## Picking one of the crystals that contain barium by its mean nearest-neighbour distance

Which of 10 crystals that contain barium has a mean nearest-neighbour distance of 2.7209 Å, within 0.0300 Å? To find out, I calculated the mean nearest-neighbour distance for one candidate at a time. I used MACE-MPA-0 in MACE 0.3.16. The table below shows the known mean atomic mass of each candidate.

| candidate | mean atomic mass (u) |
|---|---|
| BaMg2Sb2 (I4/mmm) | 86 |
| BaLi2S2 (P-3m1) | 43 |
| BaNb2O6 (P-31m) | 47 |
| BaSrSnPbO6 (F-43m) | 65 |
| BaSrH3NO6 (P-6) | 28 |
| BaZrS3 (P3m1) | 65 |
| Ba4PdO6 (R-3c) | 68 |
| BaSr2CaZr4O12 (Imm2) | 45 |
| Ba2TaBiS6 (Fm-3m) | 86 |
| Ba3CaAs2O (P4/mmm) | 88 |

We use a trend to guide the search. For crystals that contain barium, earlier results link a higher mean atomic mass to a larger mean nearest-neighbour distance in most cases.

For the first run, I chose BaSr2CaZr4O12. Its calculated mean nearest-neighbour distance is 2.1723 Å. This is too low. The next choice is Ba4PdO6, which has a higher mean atomic mass of 68 u. Its result is 2.3424 Å. The last result is below the target. So I looked for a higher mean atomic mass. Ba2TaBiS6 has a mean atomic mass of 86 u and gives 2.7096 Å. This crystal meets the target. No further candidates need to be checked.